The target is a volume per atom of 22.55 Å³ for Si3Ge2Sn (Imm2), within 0.07 Å³. The setting to vary is biaxial strain in the (001) plane. Each run uses PBEsol in VASP. The settings at which a calculation may be performed are restricted to -2.4, -1.2, 0, +1.2 and +2.4 %.

A first calculation at 0 % gives 23.01 Å³. So far the result was too high. It is known that stretching a crystal usually gives it more volume. That pointed to -2.4 % as the next setting. The run gave 22.35 Å³. Draw a straight line through the last two results. It meets the target near -1.7 %. The closest setting is -1.2 %, which gives 22.68 Å³. Here the search stops without success. The results for -2.4 % and -1.2 % lie on either side of 22.55 Å³. No setting sits between these two. Neither result falls within the tolerance. Of the two, -1.2 % is closer, giving 22.68 Å³. A linear estimate places the target near -1.7 %.